# Search among crystals of three elements for a specified longitudinal speed of sound

Among 14 crystals of three elements, a crystal with a longitudinal speed of sound of 11.16 km/s (tolerance 0.20 km/s) is sought. Candidates are calculated one after the other with PET-OMat-S using UPET 0.3.1.

Known values of the mean atomic mass are given for all candidates in the following table.

\begin{tabular}{lr}
\hline
candidate & mean atomic mass (u) \\
\hline
Si3SnC4 (P-43m) & 31.4 \\
TaMoC2 (P4/mmm) & 75.2 \\
Co2NiPd (P2\_1/m) & 70.7 \\
FeNi3Pt4 (P-4m2) & 126.5 \\
FeCoNi (Pmc2\_1) & 57.8 \\
Mn2CdSi (P4/mmm) & 62.6 \\
Nb3AsP2 (Imm2) & 69.3 \\
CrFeB8 (C2/m) & 19.4 \\
Li4MoO4 (I4/m) & 20.9 \\
Ta2MnFe (P4/mmm) & 118.2 \\
TiTaCu (P4/nmm) & 97.5 \\
RbGa6Au4 (P-6m2) & 117.4 \\
ZrFe2Sn (Heusler) & 80.4 \\
Ca3SeS2 (P-6m2) & 43.9 \\
\hline
\end{tabular}

In earlier results for crystals of three elements, the mean atomic mass and the longitudinal speed of sound mostly change in opposite directions: a higher mean atomic mass is accompanied by a lower longitudinal speed of sound. The choice of candidates follows this trend.

The first candidate is FeCoNi, and its longitudinal speed of sound comes out as 4.96 km/s.

As the value lies below the target, CrFeB8 is selected, having a lower mean atomic mass of 19.4 u. It gives 11.23 km/s.

This crystal is accordingly taken as the one that was looked for, and no further crystals are examined.